I searched for the pressure at which the density of LiGaSiO4 (C2/m) comes to 4.545 g/cm³, with a tolerance of 0.020 g/cm³, running PET-MAD-S 1.6+D3(BJ) in UPET 0.3.1. For this I'm restricted to runs at 0, 4, 8 and 12 GPa.

My first run was at 0 GPa, which gives 4.311 g/cm³. The result so far is too low, and pressure raises the density. That points to 4 GPa, and the run there gave 4.427 g/cm³. A linear estimate from the last two runs gives roughly 8.1 GPa, so the next run was at 8 GPa, the closest I can do, with 4.534 g/cm³. That is within the tolerance, so I stopped there.

To sum up, here is each run in the sequence I carried them out:

```
pressure (GPa)	density (g/cm³)
0	4.311
4	4.427
8	4.534
```